Finding the uniaxial strain along z that gives AlRu (CsCl type) a chosen shortest interatomic distance

At which uniaxial strain along z does the shortest interatomic distance of AlRu (CsCl type) come to 2.541 Å, within 0.002 Å? Calculations with LDA in the unnamed code answer this. Runs are available only at the following settings: -3, -2.5, -2, -1.5, -1, -0.5, 0, +0.5, +1, +1.5, +2, +2.5 and +3 %.

The first calculation is done at +2.5 % and comes out at 2.580 Å.

Going to +0.5 % is the natural next step, because the value is too high and stretching a crystal usually moves its atoms apart. The run at +0.5 % gives 2.563 Å.

Drawing a straight line through the last two results puts the target near -2.09 %. The closest setting on offer is -2 %, and it gives 2.542 Å.

That is within the tolerance of the target, so the search ends after three runs in total.